Identification of a crystal with a given transverse speed of sound among crystals that contain oxygen

Calculations with PBEsol in VASP are used to find, among 9 crystals that contain oxygen, one with a transverse speed of sound of 2.6 km/s within 0.1 km/s. Each calculation treats a single candidate. The volume per atom of each candidate is known from earlier calculations and is listed in the following table.

```
candidate  structure  volume per atom (Å³)
Ca2ZrTiO6       P4mm                 13.03
HfSi2GeO8       C2/m                  9.34
Li4SiGeO6         Cm                 10.22
CuScO2      P6_3/mmc                 12.61
Ba2SnO4       I4/mmm                 16.43
YGaO3            R3c                 11.23
Te8O              C2                 29.02
Ta2Zn2O7       Fd-3m                 11.96
MgCO3           R-3c                  9.28
```

For crystals that contain oxygen, previous calculations indicate that the transverse speed of sound is mostly lower where the volume per atom is larger. The candidates are selected on this basis. The first candidate is MgCO3, whose transverse speed of sound comes out as 4.7 km/s. Being above the target, the result points to a crystal with a larger volume per atom. For Te8O, with 29.02 Å³, the calculation gives 1.6 km/s. The result falls short of the target. The next candidate is therefore Ca2ZrTiO6, whose volume per atom is smaller at 13.03 Å³. Its result is 3.1 km/s. A linear estimate from the last two results puts the target near a volume per atom of 18.36 Å³. The closest remaining candidate is Ba2SnO4, with 16.43 Å³, which yields 2.9 km/s. The search ends without a match. Judging by the results so far and by the rule that guided the search, the wanted crystal should have a volume per atom between 16.43 Å³ and 29.02 Å³, yet none of the untried candidates falls in that interval. The closest result was that of Ba2SnO4, at 2.9 km/s.